The task was to find which of 13 crystals that contain phosphorus had a refractive index of 2.686, within 0.060. The refractive index was calculated with r2SCAN in the unnamed plane-wave code for one candidate at a time.

From earlier calculations, the minimum direct gap of every candidate was already known. These values are listed below.

| candidate | minimum direct gap (eV) |
|---|---|
| Al2Ga2AsP3 (Cm) | 1.99 |
| AlPSe2S2 (C2) | 2.13 |
| Li2PNO2 (Cmc2_1) | 6.57 |
| GaPSe2S2 (C2) | 2.35 |
| AlP (wurtzite) | 2.91 |
| Ga2BP3 (Cmc2_1) | 1.80 |
| Ba3P2O8 (R-3m) | 5.96 |
| Ga3As2P (I-4m2) | 1.38 |
| Ga2InP3 (I-4m2) | 1.62 |
| Li3PO4 (Pmn2_1) | 6.94 |
| Al4GaAsP4 (R3m) | 2.27 |
| Al3As2P (Imm2) | 1.95 |
| Al4AsP3 (Amm2) | 1.79 |

Earlier results for crystals that contain phosphorus showed that those with a larger minimum direct gap mostly had a lower refractive index, and this was used to guide the choice of candidates.

The first calculation was for Al2Ga2AsP3, and the result was 2.945. Because the result was too high, the search turned to a larger minimum direct gap. AlP, with a minimum direct gap of 2.91 eV, gave 2.716. This matched the target of 2.686, and the search was stopped.